The change in volume per atom of HfB2 (P6/mmm) was to be brought to -4.04 %, within 0.20 %, by choosing the pressure. Each run used PBEsol in Quantum ESPRESSO. Runs were possible only at 4, 8, 12 and 16 GPa.

At 16 GPa, the first run gave -5.32 %.

Run 1, at the end of the range, fell short of the target. The search therefore continued on the one remaining side with 8 GPa, which gave -2.83 %.

A linear estimate from the last two runs put the target near 11.9 GPa. The run at 12 GPa, the closest setting available, gave -4.12 %.

This was close enough to -4.04 % to end the search. In total it took three runs.

The runs were carried out in the following order.

```
pressure (GPa)  change in volume (%)
16                             -5.32
8                              -2.83
12                             -4.12
```